### Determination of the biaxial strain in the (110) plane that yields a prescribed volume per atom in InAg (P4/mmm)

Calculations with r2SCAN in VASP are used to find the biaxial strain in the (110) plane for which InAg (P4/mmm) attains a volume per atom of 20.428 Å³, to within 0.030 Å³. The settings considered here are restricted to 0, +1, +2 and +3 %.

The search is begun at +1 %, where 20.644 Å³ is found. It is known that stretching a crystal usually gives it more volume. With the current value too high, the calculation was therefore repeated at 0 %, which yielded 20.436 Å³. With this value, the target of 20.428 Å³ is met within the tolerance, so the search was ended after two runs.